The task is to find which of 14 crystals that contain iridium has an entropy at 298 K of 40 J/(K·mol of atoms), to within 1 J/(K·mol of atoms). The entropy at 298 K is calculated for one candidate at a time with PBEsol in Quantum ESPRESSO.

Values of volume per atom from earlier calculations are available for all candidates and are given here.

```
candidate	structure	volume per atom (Å³)
TiIrSb	half-Heusler	19.0
Al2RhIr	P4/mmm	13.3
NbAlIr2	P4/mmm	14.5
IrRu2	CdI2 type	13.6
Ga2IrRu	Heusler	13.5
TiZnIr2	P4/mmm	13.9
Al2CuIr	P4/mmm	13.1
IrSn2	fluorite	21.2
Al4RhIr3	Im-3m	13.3
TaIr3	Cu3Au type	14.6
Pt3Ir	Cu3Au type	14.7
HfIr3	Cu3Au type	15.1
Al4Rh3Ir	Im-3m	13.2
AlIr	CsCl type	13.4
```

Earlier results for crystals that contain iridium show that those with a larger volume per atom mostly have a higher entropy at 298 K. This guides the choice of candidates. The first candidate is Al4Rh3Ir, with an entropy at 298 K of 26 J/(K·mol of atoms). This is below the target, so a crystal with a larger volume per atom was chosen next: IrSn2, whose volume per atom is 21.2 Å³. It gives 40 J/(K·mol of atoms). The result lies within tolerance of the target of 40 J/(K·mol of atoms), so the search closes with this crystal.